### Finding a wanted volume per atom among crystals of space group Pmm2

We search 11 crystals of space group Pmm2 for one with a volume per atom of 18.537 Å³, within 0.600 Å³. Each candidate is calculated in turn with MACE-MPA-0 in MACE. Below, each candidate is shown with its mean atomic mass, which is known beforehand.

```
candidate,mean atomic mass (u)
Fe2Ni6Pd3Pt,82
Al2GaBN4,24
YSc6InN8,37
BaSn2PbO6,68
ScZrTaV,92
Ba10Al10InPb,89
NbWC2,75
CeAuBiSb,167
Al2GaBP4,32
ZrTiTa2Si4,77
AuSn2BiO6,74
```

Among crystals of space group Pmm2, a higher mean atomic mass has in earlier results mostly gone with a larger volume per atom, and we use this to pick the next candidate.

1. Our first choice is Al2GaBN4, with a result of 9.582 Å³.
2. Too low, so we pick a higher mean atomic mass. For AuSn2BiO6, with 74 u, we get 14.563 Å³.
3. We need a higher value, so we choose ScZrTaV with its higher mean atomic mass of 92 u. It gives 18.954 Å³.

This is the crystal we were after, which ends the search after three runs.